# Screening crystals of three elements for a target effective hole mass

To find which of 14 crystals of three elements reaches an effective hole mass of 0.94 mₑ within 0.03 mₑ, candidates are calculated in turn with PBEsol+D3(BJ) in GPAW 26.7.0. The geometries of the crystals come from an earlier relaxation with PBE+D3(BJ). For each candidate, the minimum direct gap has been computed before. The following table lists these values.

```
candidate	structure	minimum direct gap (eV)
In2SeS	P6_3mc	0.47
CdHg3Cl8	P-42m	1.70
Ga3Se2S	Cm	0.95
Al4Se3S	Pm	1.13
SbAsI6	R3	1.85
In2SeS	P-6m2	0.40
Rb5PBr2	P4/mmm	0.60
Bi2Te2S	R3m	0.52
Sn2SeS3	Cm	1.12
Sn2SeS3	P3m1	1.01
Ga4Se3S	Pm	0.85
Al3Se2S	Cm	1.31
Sn3SeS5	Cm	0.99
Sn4SeS7	P3m1	1.04
```

Earlier results for crystals of three elements show that those with a larger minimum direct gap mostly have a larger effective hole mass. This trend guides the choice of the next candidate. The search starts with Ga3Se2S. Its calculated effective hole mass is 0.25 mₑ. As the result falls short of the target, we turn to a crystal with a larger minimum direct gap, namely CdHg3Cl8 (1.70 eV), which yields 0.88 mₑ. Joining the last two results with a straight line points to a minimum direct gap of about 1.77 eV. Among those still untried, SbAsI6 (1.85 eV) is nearest, and its result is 0.93 mₑ. This is the crystal the search was looking for, so no further candidates need to be checked.